**Finding the biaxial strain in the (001) plane that gives NbAlRu6 (P4/mmm) the wanted mean nearest-neighbour distance**

For NbAlRu6 (P4/mmm), we search for the biaxial strain in the (001) plane that gives a mean nearest-neighbour distance of 2.6854 Å, with a tolerance of 0.0007 Å. The calculations use PET-OMat-S in UPET 0.3.1. You can pick from 0, +1.2, +2.4 and +3.6 %, and no other settings are possible for the runs.

Our starting point is 0 %, with a result of 2.6915 Å.

The first run, at the outermost setting, gave a value that is too high. With that, the search can only move in one direction. Next comes +1.2 %, with a result of 2.6854 Å.

That falls within the tolerance, so the search is finished.